This section shows how the pressure needed for a lattice parameter c of 3.6817 Å in CoPt (P4/mmm) can be found by calculation. We accept a deviation of 0.0030 Å and use MEAM in LAMMPS. The available settings are limited to 0, 1.5, 3, 4.5 and 6 GPa, and the answer must be sought among these.

We begin at 0 GPa and obtain 3.7340 Å. The current value is too high. From physics we expect the following: pressure usually shortens the lattice parameters. Following this, we continue with 1.5 GPa and obtain 3.7206 Å. A linear estimate from the last two runs places the target near 5.9 GPa. The closest setting we can use is 6 GPa, and there the result is 3.6816 Å. This lies within the tolerance, and we stop the search at this point.

All of the calculations described above are gathered below, listed in the order in which they were made.

\begin{tabular}{lr}
\hline
pressure (GPa) & c (Å) \\
\hline
0 & 3.7340 \\
1.5 & 3.7206 \\
6 & 3.6816 \\
\hline
\end{tabular}